This memo reports a search for the pressure at which Ag (bcc) has a mean nearest-neighbour distance of 2.7870 Å, to within 0.0040 Å. All runs use EAM in LAMMPS 22 Jul 2025. Runs are available only at 0, 2.5, 5, 7.5 and 10 GPa.

A first calculation at 2.5 GPa returns 2.7943 Å.

Current result: too high. It is known that pressure usually brings the atoms closer together. That points to 5 GPa, which gives 2.7748 Å. Result of the search: no setting found. The target, 2.7870 Å, falls between the values for the neighbouring settings 2.5 GPa and 5 GPa, and neither is close enough. 2.5 GPa is nearer, at 2.7943 Å. Interpolating linearly, the target would be reached at about 3.4 GPa.